Here 8 crystals of space group I4mm that contain gallium are searched for an elastic constant C33 of 68.34 GPa, within 2.00 GPa, with one candidate at a time calculated by PBEsol in the unnamed code. Earlier calculations provide the formation energy for every candidate, as collected in the following table.

| candidate | formation energy (eV/atom) |
|---|---|
| BaGa3Cu | -0.3818 |
| BaZn3Ga | -0.2551 |
| LaGa3Pt | -0.8487 |
| CaZn3Ga | -0.2961 |
| CeGaNi2As | -0.7092 |
| BaGa3Pt | -0.6621 |
| LaGa3Rh | -0.7145 |
| SrGa3Pt | -0.6836 |

Earlier results for crystals of space group I4mm that contain gallium show that those with a higher formation energy mostly have a lower elastic constant C33, which guides the choice among these candidates. For LaGa3Pt, the first candidate, the result is 150.32 GPa. With the result above the target, BaGa3Cu is chosen for its higher formation energy of -0.3818 eV/atom. It gives 89.99 GPa. That is too high, so a crystal with a higher formation energy comes next: BaZn3Ga, whose formation energy is -0.2551 eV/atom. It gives 69.20 GPa. Since this is within the tolerance of the target value, this crystal is the one that was looked for, found after three runs.